Find the strain along [100] under uniaxial stress for which the maximum zone-centre phonon frequency without LO shift of Nb2AsP (Imm2) equals 295.0 cm⁻¹, within 0.5 cm⁻¹. The calculations use MACE-MPA-0 and run in MACE. A calculation is possible at -1, -0.5, 0, +0.5 and +1 %, but at no other setting.

Start with 0 %. The calculation returns 290.2 cm⁻¹. We are too low, but one run cannot show the way. The next run is at -1 %. It gives 295.2 cm⁻¹. This meets the target of 295.0 cm⁻¹ within the tolerance. The search took two runs. For exactly 295.0 cm⁻¹, interpolation between the runs gives about -0.960 %.